The task is to find which of 11 crystals that contain strontium has a formation energy of -1.2372 eV/atom, within 0.1000 eV/atom. We calculate the formation energy one candidate at a time with r2SCAN in the unnamed plane-wave code.

The following table gives the volume per atom of the candidates, taken from earlier calculations.

| candidate | structure | volume per atom (Å³) |
|---|---|---|
| Sr3EuSi8 | R32 | 23.04 |
| SrNb2PbO6 | P4/mmm | 13.27 |
| SrTiSnPbO6 | Pmm2 | 12.99 |
| SrGa2Au3 | P6/mmm | 20.64 |
| BaSrTiNbO6 | P4/nmm | 12.95 |
| SrPdGe3 | I4mm | 20.68 |
| SrHf2PbO6 | Pmm2 | 14.17 |
| SrMoO4 | I4_1/a | 14.62 |
| SrAl2 | cubic Laves | 23.52 |
| BaSrPb2O6 | P4/mmm | 15.47 |
| SrAg2O2 | I4_1/amd | 16.68 |

For crystals that contain strontium, earlier results link a larger volume per atom to a higher formation energy in most cases, and the search follows this trend. Starting with SrTiSnPbO6, we obtain -2.5019 eV/atom. To raise the value, we pick a crystal with a larger volume per atom, BaSrPb2O6 at 15.47 Å³. It gives -1.8554 eV/atom. From the last two results, a linear estimate gives a volume per atom of about 17.84 Å³. The closest candidate left is SrAg2O2 (16.68 Å³), which gives -1.2836 eV/atom. That value meets the target, which identifies this crystal and ends the search.